This section shows how to search a set of 14 crystals of space group P-3m1 for a shear modulus of 38.5 GPa, within 3.0 GPa. The shear modulus of each candidate is calculated in turn with WC in SIESTA. Earlier calculations have already given the mean nearest-neighbour distance of every candidate. These values are collected in the following table.

```
candidate   mean nearest-neighbour distance (Å)
Sr3ZrTi2O9                               2.1206
Cd2PbSe2S                                2.8310
Mg3SeO2                                  2.3032
CaMg2As2                                 2.7361
GeSn                                     2.6371
CdPb2Te3                                 3.1237
CaMg2Sb2                                 2.9348
CsLi3S2                                  2.5025
CaMg2N2                                  2.2207
HgPb2Te3                                 3.1267
CaMg2Bi2                                 3.0088
Pb3Te2S                                  3.1135
YIn2N3                                   2.3714
KTiS2                                    2.6279
```

It helps to know a trend seen in earlier results for crystals of space group P-3m1: a larger mean nearest-neighbour distance usually comes with a lower shear modulus. We rely on this trend when picking candidates. We begin with HgPb2Te3. Its shear modulus comes out as 12.5 GPa. The result falls short of the target. Following the rule of thumb, we move to a smaller mean nearest-neighbour distance and calculate Cd2PbSe2S, whose mean nearest-neighbour distance is 2.8310 Å. The result is 31.0 GPa. A linear estimate from the last two results suggests a mean nearest-neighbour distance of roughly 2.7111 Å. Among those left, CaMg2As2 is the nearest, at 2.7361 Å. Its result is 37.8 GPa. This is the crystal we were looking for, and the search ends here after three runs.